The aim is to find, among 13 crystals with the rock-salt structure that contain sulfur, a crystal whose elastic constant C12 is 17.4 GPa within 3.0 GPa. We calculate one candidate after another, using PBEsol in VASP 6.6.1.

For each candidate, the formation energy is available from previous calculations and is listed below.

| candidate | formation energy (eV/atom) |
|---|---|
| InS | -0.45 |
| CeS | -2.09 |
| ZrS | -1.54 |
| ZnS | -0.54 |
| SmS | -2.26 |
| MgS | -1.49 |
| CaS | -2.21 |
| HgS | -0.05 |
| CoS | -0.17 |
| EuS | -2.27 |
| SrS | -2.19 |
| CdS | -0.54 |
| NiS | -0.32 |

Among crystals with the rock-salt structure that contain sulfur, a higher formation energy has mostly gone together with a higher elastic constant C12 in earlier results. This helps us decide which candidate to try.

The first candidate is ZrS, and its elastic constant C12 comes out as 45.7 GPa. The value is too high. EuS has a lower formation energy, namely -2.27 eV/atom, so it comes next, giving 9.7 GPa. From the last two results, a straight line reaches the target at a formation energy of about -2.11 eV/atom. We take CeS (-2.09 eV/atom), the nearest remaining candidate, and get 14.4 GPa. The value agrees with the target within the tolerance, and the search is complete after three runs.